## Choosing the biaxial strain in the (0001) plane for a set density in AlAg (WC type)

The question is which biaxial strain in the (0001) plane brings the density of AlAg (WC type) to 6.785 g/cm³ within 0.010 g/cm³. It is answered by runs with SCAN in VASP 6.6.1. The available settings are limited to -1.6, -0.8, 0, +0.8 and +1.6 %.

The search begins at 0 %, which gives 6.916 g/cm³.

So far the value is too high. It is known that stretching a crystal usually lowers its density. This points to +1.6 % as the next setting. The result is 6.780 g/cm³.

This is within the tolerance. The search ends.

Interpolation between the runs puts exactly 6.785 g/cm³ at about +1.541 %.